Which of 14 crystals of space group I4/mmm had a density of 5.32 g/cm³, within 0.30 g/cm³? To find out, we calculated the density of one candidate at a time, using PBEsol in VASP.

For every candidate, the mean atomic mass was known in advance. It is given in the table below.

```
candidate,mean atomic mass (u)
SiO2,20
Mg3Te,50
H4NF,6
LaNi2P2,64
CuO,40
CCl2F2,24
TiAl3,32
TiTc2,81
Al2Ru,52
CaC2,21
LaC2,54
CuSn3,105
CaSe,60
HfC2,68
```

We used a trend seen in earlier results for crystals of space group I4/mmm: those with a higher mean atomic mass mostly had a higher density. This guided which candidate we picked.

We started with Mg3Te. Its density was 3.56 g/cm³.

The last value was too low, so we looked for a higher mean atomic mass. With 68 u, HfC2 fit, and it gave 10.07 g/cm³.

A straight line through the last two results put the target at a mean atomic mass of about 55 u. Of the candidates left, LaC2 came nearest (54 u), and it gave 5.47 g/cm³.

This was the crystal we had been looking for, so the search stopped here.